We searched for the biaxial strain in the (001) plane that gave Ba2CaWO6 (Fm-3m) a strain normal to the plane of −0.59 %, within 0.08 %. The calculations used PBEsol in VASP. We could run the calculations at -1.6, -0.8, +0.8 and +1.6 % and at no other settings.

We started at +0.8 %. The result was −0.39 %. We had a value that was too high. The physics was clear: a crystal that is stretched in a plane usually gets thinner across it. So +1.6 % came next. Its result was −0.77 %. The search ended without a match. +0.8 % and +1.6 % sat next to each other, and the target of −0.59 % lay between their results. Both missed the tolerance. +1.6 % was closer and gave −0.77 %. Straight-line interpolation placed the target near +1.22 %.